### Screening crystals of space group Imm2 for a target shear modulus

Using MACE 0.3.16 with MACE-MPA-0, candidates from 12 crystals of space group Imm2 are calculated one by one until one has a shear modulus of 31.89 GPa within 7.00 GPa. From earlier calculations, each candidate has a known mean nearest-neighbour distance:

```
candidate,mean nearest-neighbour distance (Å)
Hf3Ti2Nb2C7,2.24
MnCd4Te5,2.83
ZrHfMoN3,2.04
In5As4P,2.64
LaSmPt2Rh2,2.88
FeCoNi,2.50
Zn3CdSn2O8,2.08
Si9Sn5,2.50
KLaSb,3.34
BaSrAs,3.29
Hf2Ti2NbC5,2.22
Ga5Sb4P,2.56
```

Guiding the choice is a trend from earlier results for crystals of space group Imm2: those with a larger mean nearest-neighbour distance mostly have a lower shear modulus.

1. Starting with In5As4P gives 22.25 GPa.
2. With the value too low, FeCoNi is tried next for its smaller mean nearest-neighbour distance of 2.50 Å. Result: 72.19 GPa.
3. Drawing a straight line through the last two points suggests a mean nearest-neighbour distance of roughly 2.61 Å, so Ga5Sb4P (2.56 Å) is next. It gives 27.79 GPa.

That matches the target of 31.89 GPa, so this is the crystal the search was looking for. Total: three runs.